### A target surface energy among films with (10-10) faces

The search here runs through 11 films with (10-10) faces, looking for a surface energy of 1.21 J/m² within 0.08 J/m². Each candidate is calculated in turn with PBEsol, using GPAW. Previous calculations supply the mean nearest-neighbour distance for all of the candidates, collected here.

| candidate | crystal structure | film | mean nearest-neighbour distance (Å) |
|---|---|---|---|
| YGaPt(10-10) | P-62m | 18.9 Å | 2.724 |
| MoC(10-10) | NiAs type | 7.5 Å | 2.120 |
| TaC(10-10) | P6_3mc | 8.8 Å | 2.033 |
| FeSe(10-10) | NiAs type | 6.4 Å | 2.417 |
| CrTe(10-10) | NiAs type | 10.5 Å | 2.748 |
| ScTe(10-10) | NiAs type | 14.0 Å | 2.863 |
| RhPb(10-10) | P6/mmm | 6.5 Å | 2.717 |
| Ga4In2Au3(10-10) | P-3m1 | 7.7 Å | 2.620 |
| PtSn(10-10) | NiAs type | 3.6 Å | 2.638 |
| Na3Bi(10-10) | P6_3/mmc | 4.7 Å | 2.911 |
| Hf2TiN3(10-10) | P-3m1 | 8.1 Å | 2.077 |

Earlier results for films with (10-10) faces show that those with a larger mean nearest-neighbour distance mostly have a lower surface energy, which helps guide the choice.

To begin, ScTe(10-10) is calculated. Its surface energy is 0.72 J/m². Below the target, then. Next in line is RhPb(10-10), chosen for its smaller mean nearest-neighbour distance of 2.717 Å, and it gives 1.26 J/m². That matches the target of 1.21 J/m², so this crystal is the one sought.